The aim is to find the strain along [110] under uniaxial stress at which Pt (fcc) has a volume per atom of 14.947 Å³ to within 0.005 Å³. Each run is a PBEsol calculation in ABINIT 10.8.3. Only -2.4, -1.6, -0.8 and 0 % can be used as settings for the runs.

The search begins at 0 %, with a result of 15.008 Å³. The value so far is too high. Since stretching a crystal usually gives it more volume, the next run uses −1.6 %, which gives 14.949 Å³. The tolerance is met, and the search concludes.